Which of 9 crystals that contain aluminium has a density of states near the Fermi level of 0.357 states/eV per atom, within 0.010 states/eV per atom? To answer this, the density of states near the Fermi level is calculated candidate by candidate at the PBE+D3(BJ) level using Quantum ESPRESSO. Structural relaxation was carried out beforehand at the PBEsol level.

The table below lists the previously known mean atomic mass of each candidate.

```
candidate         mean atomic mass (u)
LaAl2Ge2 (P-3m1)                    68
Al4AsPN2 (P-42m)                    30
Al2PN (P-4m2)                       25
AlCuAg2 (P4/mmm)                    77
Al2GaAs2N (P3m1)                    48
AlInCO (P3m1)                       42
Al2GaSb2N (P3m1)                    64
AlAs (rock salt)                    51
Al2SbP3 (P3m1)                      45
```

Among crystals that contain aluminium, previous calculations show that a higher mean atomic mass generally accompanies a higher density of states near the Fermi level. The selection is informed by this correlation.

The initial calculation, for Al4AsPN2, returns a density of states near the Fermi level of 0.154 states/eV per atom.

With the value too low, a higher mean atomic mass is sought, and LaAl2Ge2 (68 u) is selected. It returns 0.364 states/eV per atom.

Agreement with 0.357 states/eV per atom is achieved within the tolerance, identifying this crystal as the one sought.